Search among crystals that contain chlorine for a given band gap

I searched 9 crystals that contain chlorine for a band gap of 3.78 eV within 0.06 eV. The band gap of each candidate was computed individually with LDA in ABINIT. The crystal structures were relaxed beforehand with a different method, r2SCAN+D3(BJ).

For all candidates the mean atomic mass is known beforehand, as shown here.

```
candidate      mean atomic mass (u)
ScCl3 (R-3)                      38
PCl3 (P6_3)                      34
ZrCl4 (P2/c)                     47
MgCl2 (R-3m)                     32
HfCl4 (P2/c)                     64
TiCl4 (P2/c)                     38
ZrHfCl8 (P2)                     55
HgCl (I4/mmm)                   118
CdCl2 (R-3m)                     61
```

Among crystals that contain chlorine, a higher mean atomic mass has mostly gone with a smaller band gap in earlier results. This guided the choice of candidates.

I began with CdCl2, which gave 3.14 eV. With the result too low, a lower mean atomic mass was called for, and TiCl4 (38 u) came next, giving 2.30 eV. TiCl4 did not follow the expected trend, and its result lies further from the target. Factors other than the mean atomic mass evidently play a part. As the result was below the target, the next candidate needed a lower mean atomic mass. MgCl2, with 32 u, gave 5.23 eV. From the last two results, a linear estimate pointed to a mean atomic mass of about 35 u. Among the remaining candidates, PCl3 was closest, with 34 u, and its result was 3.80 eV. This crystal is the one that was sought, and the search ended after four runs.